Calculations with PBEsol, performed in VASP, are used to find the strain along [001] under uniaxial stress that brings the volume per atom of InCuSe2 (I-42d) to 24.035 Å³ within 0.007 Å³. The settings accessible to the calculations are restricted to -3, -2, -1 and 0 %.

The first calculation, at -1 %, gives 24.084 Å³. It is known that stretching a crystal usually gives it more volume. With the value so far too high, -3 % was therefore calculated next, giving 23.986 Å³. A straight line through the last two results reaches the target at about -2.0 %. The nearest available setting, -2 %, gives 24.036 Å³. This result meets the target within the tolerance. The search was accordingly concluded, three runs having been made in all.

In the following table, every run described above is reported in the order of execution.

| strain (%) | volume per atom (Å³) |
|---|---|
| -1 | 24.084 |
| -3 | 23.986 |
| -2 | 24.036 |